To find which of 8 crystals of three elements has a minimum optical phonon frequency of 15.39 cm⁻¹ within 3.00 cm⁻¹, candidates are calculated singly with PET-OMAD-S in UPET.

The table lists the bulk modulus of each candidate from earlier calculations.

| candidate | bulk modulus (GPa) |
|---|---|
| AlIn2P3 (Imm2) | 70.36 |
| GeSn2Pb5 (Pmm2) | 33.89 |
| Zn3CdS4 (Cm) | 70.91 |
| Ta2Nb3P5 (Amm2) | 183.53 |
| NbWMo2 (Heusler) | 243.73 |
| GaB12C2 (R-3m) | 195.93 |
| Ta2MoSi6 (C222) | 184.15 |
| YCuO2 (P6_3/mmc) | 124.08 |

The choice among crystals of three elements is guided by earlier results. Within crystals of three elements, a higher bulk modulus mostly comes with a higher minimum optical phonon frequency. For Ta2MoSi6, the first candidate, the minimum optical phonon frequency comes out as 129.27 cm⁻¹. The target lies below this value, so GeSn2Pb5, at a lower bulk modulus of 33.89 GPa, is calculated next: 14.28 cm⁻¹. This crystal meets the target of 15.39 cm⁻¹, so the search stops here.